**Crystals of four elements: search for a crystal with the required band gap**

Among 12 crystals of four elements, a crystal with a band gap of 1.8 eV (tolerance 0.1 eV) was sought. Each candidate was calculated in turn with mBJ in VASP 6.6.1. The structures were not relaxed in these runs. They had been relaxed earlier with r2SCAN.

The mean atomic mass was known for each candidate in advance:

```
candidate    structure  mean atomic mass (u)
CaHfAl2O6        I-42m                  36.9
SrCaTi2O6       P4/mmm                  31.9
Sr3Zr2PbO9      P4/mmm                  53.1
Zn4AlInO7     P6_3/mmc                  39.6
MgZnSn2As4       I-42m                  78.3
Al2Ga2Sb3As        R3m                  79.2
BaHfSi3O9        P-6c2                  38.9
LaScAl2O6       P4/mmm                  33.4
Al2CuAgO4        P-6m2                  36.2
BeCdSeS           Pmm2                  58.1
GaIn5As3P3          Cm                  80.1
SrCaTi2O6        Fm-3m                  31.9
```

The choice was guided by earlier results for crystals of four elements, among which a higher mean atomic mass mostly went with a smaller band gap. The initial candidate, SrCaTi2O6 (Fm-3m), yielded a band gap of 2.9 eV. Too high. The next candidate, Zn4AlInO7, had a higher mean atomic mass (39.6 u) and gave 2.9 eV. With the result too high, the search moved to a higher mean atomic mass: Sr3Zr2PbO9 (53.1 u), which gave 1.8 eV. This crystal fulfilled the target, 1.8 eV, and the search ended after three runs.